Share of As replaced by Sb needed for a given volume per atom in ZnSiAs2 (I-42d)

This entry records a search for the share of As replaced by Sb at which ZnSiAs2 (I-42d) attains a volume per atom of 24.11 Å³ to within 0.30 Å³, using PBEsol in the unnamed code. For this question the available runs cover 0, 25, 50, 75 and 100 % only.

The first run, at 0 %, gives 21.29 Å³.

The opening run sat at the end of the available range and fell short of the target. Only one direction is left to try, so 25 % follows, with a result of 22.64 Å³.

A straight line through the last two runs reaches the target at about 52 %. The nearest available setting is 50 %, which gives 24.09 Å³.

With this the result falls inside the tolerance, so no further runs are needed.

The following table gathers all of these runs in the order in which they were carried out.

| share replaced (%) | volume per atom (Å³) |
|---|---|
| 0 | 21.29 |
| 25 | 22.64 |
| 50 | 24.09 |